The aim was to identify which of 15 crystals of four elements had a minimum direct gap of 3.76 eV within 0.20 eV. Candidates were calculated one after the other with G0W0@PBEsol in VASP 6.6.1. The calculations were carried out on structures relaxed with PBEsol.

The table below gives the known mean atomic mass of each candidate.

```
candidate,structure,mean atomic mass (u)
CdSiCS,P3m1,46.14
GaBSO2,Ima2,28.92
ScAlInN3,P3m1,38.13
Zn2CdTe2Se,P3m1,96.22
Y2ScAlO6,P-6m2,34.57
Li4YSbO6,C2,27.87
ScAlGaN3,P3m1,30.61
ScAlGa2O6,Cm,30.74
MgCd3Se2S2,P3m1,72.95
ZnCdHgTe3,Imm2,126.86
Sn4TeSeS2,Pm,93.19
ZrSnPb2O6,Pmm2,72.03
AlGa3AsP3,R3m,50.50
AlGa3As2P2,P-4m2,55.99
ScGaIn2N4,P3m1,50.04
```

Candidates were chosen according to earlier findings for crystals of four elements, in which a higher mean atomic mass mostly accompanied a smaller minimum direct gap. First, 1.71 eV was obtained for AlGa3AsP3. The value lay below the target, and the search moved to a lower mean atomic mass. The candidate GaBSO2, with a mean atomic mass of 28.92 u, gave 3.87 eV. This crystal was accordingly the one sought, and no further candidates were examined after two runs.